For Ir (fcc), the uniaxial strain along x giving a pressure of -14.0 GPa, with a tolerance of 2.0 GPa, was searched for. The calculations were carried out at the PBEsol level using the unnamed plane-wave code. Only the settings -4.46, -2.89, +1.3, +3.91 and +5.96 % can be used for the runs.

A first calculation was made at +5.96 %, yielding -18.5 GPa.

So far the result is too low. It is known that stretching a crystal lowers the pressure in it. Accordingly, +1.3 % is chosen as the next setting, and -4.8 GPa is obtained.

A linear estimate from the two most recent runs gives about +4.4 %. Since +3.91 % is the nearest available setting, it was used. The result was -13.1 GPa.

The target of -14.0 GPa is thus met within the tolerance, and the search is ended after three runs.